# Target density: a search among crystals that contain gold

The task is to find a crystal with a density of 7.3 g/cm³, within 0.3 g/cm³, among 9 crystals that contain gold. Calculations run one by one with SevenNet-l3i5 in SevenNet.

Known mean atomic mass of each candidate:

```
candidate   structure  mean atomic mass (u)
Li2GaAu         F-43m                    70
Ga2Cu9Au         P3m1                    76
Sr2AgAuO4        C2/m                    68
LiAu3O2          R-3m                   105
AuPt             R-3m                   196
AuPd           I4/mmm                   152
ScZn2AuPd4       R-3m                   100
Au12Pb3Sb        Fmm2                   194
Ag4Au4Sn         Imm2                   149
```

Guide for this search: among crystals that contain gold, those with a higher mean atomic mass mostly have a higher density. This comes from earlier results. The search starts with LiAu3O2, which gives 10.7 g/cm³. The value is too high, so the search moves to a lower mean atomic mass. Sr2AgAuO4 has 68 u, and its result is 6.9 g/cm³. The two latest results on a straight line point to a mean atomic mass near 72 u. Of the remaining crystals, Li2GaAu is closest, with 70 u. It gives 7.5 g/cm³. This is the crystal the search was for. The search ends.